Reaching a target density in HfRhGe (P-62m) by adjusting the strain along [0001] under uniaxial stress

At what strain along [0001] under uniaxial stress does the density of HfRhGe (P-62m) come to 12.030 g/cm³, within 0.006 g/cm³? Calculations with r2SCAN in VASP answer this. The available settings are limited to -2, -1, 0, +1 and +2 %.

We start at 0 % and get 12.057 g/cm³. Our current value is too high, and stretching a crystal usually lowers its density. The search therefore moves to +2 %, which gives 11.991 g/cm³. A straight line through the last two runs reaches the target at about +0.8 %. The nearest setting available is +1 %, which gives 12.028 g/cm³. This is close enough to the target, and no further runs are needed.